Question for this entry: at which biaxial strain in the (0001) plane does the density of SnPbBi2 (P3m1) come to 8.010 g/cm³ (within 0.010 g/cm³)? I answer it with PBE runs in ABINIT 10.8.3. I can only run the calculations at -0.75, 0, +0.75 and +1.5 %.

I started at +0.75 % and got 7.908 g/cm³. The current value is too low, and stretching a crystal usually lowers its density. That points me to -0.75 %, which came out at 8.055 g/cm³. The linear estimate from the last two runs is about -0.29 %. I used 0 %, the closest setting, and got 7.981 g/cm³. Neither -0.75 % nor 0 % gets within tolerance of the target, although 8.010 g/cm³ lies between their results and they are adjacent settings. I note 0 % as the closest, with 7.981 g/cm³. A straight line through both results crosses 8.010 g/cm³ at about -0.29 %.